## A beginner's guide to choosing among point defects in crystals that contain lutetium by change in volume per atom

Our question: among 10 point defects in crystals that contain lutetium, which one has a change in volume per atom of -3.5 %, to within 0.2 %? Each candidate is calculated separately with PBEsol in GPAW.

The following table collects the distance to the site's neighbours of each candidate from earlier calculations.

| candidate | crystal structure | defect | mean distance to neighbours (Å) |
|---|---|---|---|
| Lu2MgS4 | spinel | Au-doped, cell of 28 atoms | 2.470 |
| LaLuO3 | Pnma | 8.33% Cl | 2.743 |
| Lu2O3 | P-3m1 | Pb-doped, −1.5% biaxial strain in the (0001) plane, cell of 30 atoms | 2.423 |
| LuInAu2 | Heusler | Mg-doped, cell of 32 atoms | 2.856 |
| LuIr | CsCl type | 12.5% Sc | 2.822 |
| Lu2InPd2 | P4/mbm | 25% Cu | 2.844 |
| Lu2AgIrBi2 | R3m | Pt-doped, cell of 24 atoms | 2.861 |
| LuBO3 | R-3c | 25% Zn | 1.823 |
| LuScTi2O7 | C2 | 25% V | 1.810 |
| LuBi | rock salt | 25% Hf | 3.029 |

Earlier results tell us something helpful about point defects in crystals that contain lutetium: those with a larger distance to the site's neighbours mostly have a smaller change in volume per atom. We let this guide the search.

We start with LuBO3 with 25% Zn. The calculation gives 3.8 %. To bring the value down toward the target, we try Pt-doped Lu2AgIrBi2, with a larger distance to the site's neighbours of 2.861 Å. The result is -0.8 %. Too high. The next candidate should have a larger distance to the site's neighbours, so we take LuBi with 25% Hf, at 3.029 Å, and get -3.5 %. This is within the tolerance of the target, so this crystal is the one we were looking for.